The task is to find which of 9 crystals of space group Ima2 has a formation energy of -2.56 eV/atom, within 0.06 eV/atom. The formation energy is calculated for one candidate at a time, with PBE+U in VASP. For every candidate, the mean atomic mass is already known. It is given in the table below.

```
candidate   mean atomic mass (u)
Ti2V2O7                    28.15
Sr2MnCrO5                  40.24
BaNa4GdSi8                 43.66
CrAlCd2O5                  42.64
Sr2VAlO5                   37.02
NbVCd2O7                   43.70
ZnCrTl2F7                  59.92
Na2ScMnF7                  25.35
MnAlHg2O5                  62.57
```

Among crystals of space group Ima2, a higher mean atomic mass mostly goes with a higher formation energy. The search uses this to pick candidates.

CrAlCd2O5 is calculated first. It gives -2.01 eV/atom. This result is too high. A crystal with a lower mean atomic mass is therefore next. This is Sr2MnCrO5, with a mean atomic mass of 40.24 u. It gives -2.58 eV/atom. The result matches the target of -2.56 eV/atom within the tolerance. The search ends with this crystal.